Which of 13 crystals of space group P-6 has a shear modulus of 119.5 GPa, within 5.0 GPa? The shear modulus is calculated with PET-OMat-S in UPET 0.3.1, one candidate at a time. The volume per atom of every candidate is already known from earlier calculations. The table lists these values.

| candidate | volume per atom (Å³) |
|---|---|
| TiCrN2 | 9.6 |
| Ca3Au3Sb2P | 23.3 |
| Mn3Co3AsP2 | 11.8 |
| ZrCrN2 | 10.9 |
| Mg3Hg3As2P | 21.8 |
| TiTa2N3 | 11.2 |
| TaNb2Cr3C6 | 10.9 |
| Ru6SiGe2 | 14.3 |
| ZrWN2 | 11.9 |
| Ru4SiGe | 14.1 |
| Ni3Pt3Si2Ge | 13.2 |
| Zr3Co3SiGe2 | 15.3 |
| Mn3Ru3AsP2 | 13.6 |

Among crystals of space group P-6, a larger volume per atom mostly goes with a lower shear modulus, as earlier results show. The search uses this to pick candidates.

The first candidate is Mn3Ru3AsP2, with a shear modulus of 76.0 GPa.

Too low, so we move to a smaller volume per atom. For TiCrN2, with 9.6 Å³, the result is 117.3 GPa.

That meets the tolerance. The search ends here after two runs.